This section finds the biaxial strain in the (010) plane at which the density of TiNiPt2Si4 (Pm) comes to 8.641 g/cm³, within 0.010 g/cm³, using calculations with PBE in CP2K 2026.2. Calculations are available only at -2, -1, 0, +1 and +2 %.

The first run, at 0 %, gives 8.514 g/cm³. So far the value is too low. It is known that stretching a crystal usually lowers its density, and this points to −1 % as the next setting. The calculation there gives 8.575 g/cm³. On a straight line through the last two runs, the target falls at roughly −2.1 %. The next run is therefore at −2 %, which gives 8.640 g/cm³. The result is within the tolerance, and with that the search is complete after three runs.